The question is at which strain along [0001] under uniaxial stress the volume per atom of FeCo2NiS6 (R3) reaches 14.222 Å³, within 0.004 Å³. Calculations with SevenNet-l3i5 in SevenNet answer it. Runs can be carried out at -0.75, 0, +0.75 and +1.5 % and at no other settings.

A first calculation at 0 % yields 14.165 Å³. The last value was too low. It is known that stretching a crystal usually gives it more volume. We therefore try +1.5 %. With this setting the result is 14.221 Å³. The result falls inside the tolerance. The search is complete.